This part of the work searches over strain along [001] under uniaxial stress for W3Mo2 (Fmmm) until its uniaxial stress matches −3.00 GPa to within 0.60 GPa, using EAM calculations in LAMMPS 22 Jul 2025. Runs are only possible at -1.5, -0.75, +0.75 and +1.5 %.

Starting from +1.5 %, we get 5.56 GPa. Our current value is too high, and more stretching needs more tensile stress. That tells us which side to search, so the next setting was +0.75 %, giving 2.79 GPa. Following a straight line through the last two runs, the target should be near −0.82 %. At −0.75 %, the nearest setting available, we get −2.81 GPa. That result falls inside the tolerance, which completes the search.

Below is the complete list of runs, kept in the order they were made.

```
strain (%)  uniaxial stress (GPa)
1.5                          5.56
0.75                         2.79
−0.75                       −2.81
```